At which share of P replaced by As does the mean nearest-neighbour distance of NbP (I4_1md) come to 2.5255 Å, to within 0.0030 Å? Calculations with PBEsol in VASP 6.6.1 are used to find out. Only the settings 0, 25, 50, 75 and 100 % can be run.

Run 1 at 50 % gives 2.5444 Å.

The value is too high, and the direction of change is not yet known, so a second run is made at 100 %, giving 2.6031 Å.

The linear estimate is 34 %. The next run is therefore at 25 %, and it gives 2.5247 Å.

This is within the tolerance, and the search ends.